## SnPb (I-4m2): pressure required for a specified Fermi velocity

The task is to find the pressure at which the Fermi velocity of SnPb (I-4m2) reaches 12.11 ×10⁵ m/s, within 0.08 ×10⁵ m/s. Each run is an LDA calculation in GPAW 26.7.0. Before these calculations, all structures had been relaxed with PBE. The workflow accepts 0, 1, 2 and 4 GPa as settings and no others.

At 0 GPa, the first run yields 11.47 ×10⁵ m/s. Only settings on one side of the first run remain, since that run sat at the end of the range and fell below the target. Running 1 GPa gives 11.72 ×10⁵ m/s. From the last two runs, a linear estimate places the target at about 2.6 GPa. At 2 GPa, the nearest setting available, the result is 11.94 ×10⁵ m/s. The result moved toward the target but fell short, so the next run is at 4 GPa, further on. It gives 12.32 ×10⁵ m/s. Between 2 GPa and 4 GPa the result passes the target of 12.11 ×10⁵ m/s, but both values stay outside the tolerance and no further setting is available. The best result is 11.94 ×10⁵ m/s, at 2 GPa. A straight line through the two results reaches the target at about 2.9 GPa.